For SnTe (rock salt), the aim is a density of 7.03 g/cm³, within 0.08 g/cm³, by adjusting the share of Sn replaced by Pb. Each run is calculated with PBE in CP2K. No settings other than 0, 25, 50, 75 and 100 % were accessible to the calculations.

At 100 %, the first run yields 7.79 g/cm³. The first run, at the extreme end of the available settings, gives a value above the target, so only the settings on one side remain. The next is 75 %, which gives 7.40 g/cm³. A linear estimate from the last two runs puts the target near 51 %. The closest setting available is 50 %, which gives 7.01 g/cm³. At 50 %, the result of 7.01 g/cm³ lies within the tolerance, and the search ends after three runs.